The aim is to find the share of As replaced by Sb at which AlAs (zinc blende) has a lattice parameter a of 6.15 Å to within 0.03 Å, using LAK in VASP. Only 0, 25, 50, 75 and 100 % can be used as settings for the runs.

We started at 25 %, which gives 5.87 Å. The value lies below the target, so a second point at 50 % was calculated to fix the direction. It gives 6.00 Å. A straight line through the last two runs reaches the target at about 79 %. The nearest available setting is 75 %, which gives 6.13 Å. That is within the tolerance of the target, so the search stops here.